Calculations with MACE-MPA-0 in MACE 0.3.16 are used to identify the strain along [001] under uniaxial stress that brings the volume per atom of AlIn5P6 (Cm) to 25.491 Å³, within 0.020 Å³. The set of permitted settings comprises -3, -2, -1 and 0 % and nothing beyond these.

The search begins at −2 %, where the result is 25.376 Å³. It is known that stretching a crystal usually gives it more volume. As the value at this stage is too low, the search proceeds to −1 %, which gives 25.483 Å³. The value falls within the accepted tolerance, which brings the search to an end after two runs.